## Search over biaxial strain in the (001) plane for a target mean nearest-neighbour distance in Zr5HfC3N3 (Cm)

At which biaxial strain in the (001) plane does the mean nearest-neighbour distance of Zr5HfC3N3 (Cm) reach 2.261 Å, within 0.003 Å? Calculations with PBEsol in VASP 6.6.1 answer this. At settings other than -3.6, -2.4, -1.2 and 0 %, no runs can be done.

First run: 0 %, giving 2.281 Å. The value so far is too high. Since stretching a crystal usually moves its atoms apart, the next run moves to −1.2 %, which gives 2.262 Å. This falls within the tolerance, so the search for 2.261 Å ends with two runs.